The target is a mean nearest-neighbour distance of 1.90 Å, with a tolerance of 0.03 Å. We compute candidates from 9 crystals of space group Cmmm one after the other, using PBE in Quantum ESPRESSO. The mean atomic mass is already known for every candidate. The table lists it:

| candidate | mean atomic mass (u) |
|---|---|
| Ta3WO8 | 71 |
| MnWO4 | 50 |
| YIr2ReSi2 | 119 |
| Fe3Co2Pd | 65 |
| Mn2Fe2N | 47 |
| CrGeO4 | 31 |
| HfGeO4 | 53 |
| In3Ni2Au | 110 |
| TaWSi4 | 80 |

Earlier results for crystals of space group Cmmm show that those with a higher mean atomic mass mostly have a larger mean nearest-neighbour distance. This guides the choice of the next candidate.

For Fe3Co2Pd, the first candidate, we obtain a mean nearest-neighbour distance of 2.48 Å. Since the result is too high, we go to a lower mean atomic mass: CrGeO4, at 31 u, gives 1.90 Å. This crystal matches the target of 1.90 Å, and the search stops after two runs.